The question here is at which biaxial strain in the (0001) plane the effective electron mass of Rh2O3 (R-3c) comes within 0.04 mₑ of 2.40 mₑ. I answered it with r2SCAN+D3(BJ) calculations in the unnamed code. Calculations are possible at 0, +1, +2 and +3 % only, and at no other setting.

I started at 0 %, which gives 2.77 mₑ. The first run was at an extreme setting and gave a value that was too high. Only settings on one side of it remain, so I continued with +2 %, which gives 2.19 mₑ. A straight line through the last two runs reaches the target at about +1.3 %. The nearest setting available is +1 %, which gives 2.42 mₑ. This is within the tolerance, so I ended the search here.